**A search over biaxial strain in the (001) plane for a given mean nearest-neighbour distance in AlGaAg2S4 (I-4)**

At what biaxial strain in the (001) plane does the mean nearest-neighbour distance of AlGaAg2S4 (I-4) come to 2.3340 Å, within 0.0005 Å? Calculations with PBEsol in VASP 6.6.1 will settle this. The calculations are limited to a fixed set of settings, namely 0, +0.8, +1.6 and +2.4 %, and no values in between are available.

A first run at 0 % yields 2.3270 Å. The value so far is too low. Since stretching a crystal usually moves its atoms apart, the next setting should lie on the side this indicates, and so we take +1.6 %, which gives 2.3341 Å. That lies within the tolerance of the target, so the search ends here.